This search looks for the biaxial strain in the (010) plane that brings the volume per atom of AlGaPN (Cm) to 14.74 Å³ within 0.03 Å³. All runs use PBEsol in VASP. Runs are possible at -3, -2, -1 and 0 % only, so the answer has to be one of these settings.

At 0 %, the first run yields 14.96 Å³.

So far the result is too high, and because stretching a crystal usually gives it more volume, the search moves to -1 %. There the calculation gives 14.76 Å³. With this value inside the tolerance, the search stops after two runs.